Among 11 crystals of space group P-6m2, the target is a minimum direct gap of 0.29 eV to within 0.05 eV. Calculations use PBE+D3(BJ) in GPAW and treat one candidate at a time.

The table below lists the formation energy of every candidate, taken from earlier calculations.

\begin{tabular}{lr}
\hline
candidate & formation energy (eV/atom) \\
\hline
W3MoSe8 & -0.5925 \\
WMoO4 & -1.8957 \\
Ga4Se3S & -0.6004 \\
WMoTe4 & -0.1832 \\
B2SbN3 & 0.0475 \\
WMoS4 & -0.9917 \\
Al4Se3S & -0.7123 \\
Ga2TeSe & -0.4142 \\
WMoSe4 & -0.6229 \\
Al2TeSe & -0.4367 \\
MgPbSeS & -0.6926 \\
\hline
\end{tabular}

Earlier results for crystals of space group P-6m2 show that those with a higher formation energy mostly have a smaller minimum direct gap. This guides the choice of candidates.

Candidate 1, Al2TeSe, yields 1.23 eV. Above target, so the search moves to B2SbN3, with a higher formation energy (0.0475 eV/atom), and obtains 0.31 eV. This is the crystal the search was looking for.